Finding the thickness of a film with (11-20) faces at which CaAlSi (P-6m2) reaches a target mean nearest-neighbour distance

We want the thickness of a film with (11-20) faces at which CaAlSi (P-6m2) has a mean nearest-neighbour distance of 2.6754 Å. A tolerance of 0.0020 Å is allowed. The runs use PBE in GPAW. Runs are possible only at 4.2, 6.3, 8.4 and 10.5 Å.

The search begins at 4.2 Å, where the value is 2.6550 Å. As the first run was made at an end of the range and fell short, there is just one direction left to explore. Trying 6.3 Å gives 2.6765 Å. This is within the tolerance. The search ends after two runs.